The question here is at which shear strain between [001] and [010] the mean nearest-neighbour distance of TaNbN2 (C2/m) reaches 2.1407 Å, within 0.0007 Å. I answered it with PET-OMat-S calculations in UPET 0.3.1. Results can be computed for 0, +1.5, +3 and +4.5 %, but not for any other setting.

At 0 %, the first run gives 2.1545 Å. A value above the target at the end of the range leaves only one direction open. The run with +1.5 % comes next and gives 2.1495 Å.

The last two runs define a straight line. This line reaches the target at roughly +4.1 %. The run at the nearest setting, +4.5 %, gives 2.1408 Å. The target of 2.1407 Å is met within the tolerance. The search took three runs.